The band gap of MgS2 (R-3m) as a function of thickness of a film with (11-20) faces

The task is to find the thickness of a film with (11-20) faces at which MgS2 (R-3m) has a band gap of 1.02 eV, to within 0.01 eV. Calculations with PBE, run in the unnamed plane-wave code, are used for this. For this question, the available settings are 4, 10, 15.9 and 21.9 Å only.

We begin at 4 Å, which yields 1.68 eV. An extreme setting was used first, and the value it produced is above the target. Because no setting lies further out, the search proceeds inward to 10 Å, which gives 1.02 eV. Since this value is within the tolerance, no further run is needed. In total, the search took two runs.